Finding the pressure that gives BaSrTi2O6 (P4/mmm) its wanted density

At which pressure does the density of BaSrTi2O6 (P4/mmm) reach 5.74 g/cm³, within 0.01 g/cm³? Calculations with PBEsol+U in SIESTA 5.4.2 answer this. The available runs use 0, 1.5, 3 and 6 GPa, and nothing lies in between.

At 0 GPa, the first calculation yields 5.56 g/cm³.

So far the value is too low. We know that pressure raises the density. This points to 3 GPa as the next setting, and it yields 5.65 g/cm³.

From a straight line through the last two points, the target lies at about 6.0 GPa. The nearest setting, 6 GPa, gives 5.74 g/cm³.

The result falls within the tolerance, which completes the search.